Using MACE with MACE-MPA-0, I looked for the pressure at which the mean nearest-neighbour distance of SiGePb2C4 (P3m1) came to 2.001 Å, allowing a deviation of 0.003 Å. The calculations could only be run at 0, 5, 10 and 15 GPa.

The starting point was 0 GPa, and the run there gave 2.023 Å. With the result too high, I used the fact that pressure usually brings the atoms closer together to pick the side of the next step. 10 GPa gave 1.986 Å. From a linear estimate based on the last two runs, the target lay at about 5.9 GPa. I used 5 GPa, the nearest setting available, and got 2.002 Å. The result was within the tolerance, which ended the search after three runs.

All runs mentioned so far are collected below in the order they were carried out.

```
pressure (GPa)	mean nearest-neighbour distance (Å)
0	2.023
10	1.986
5	2.002
```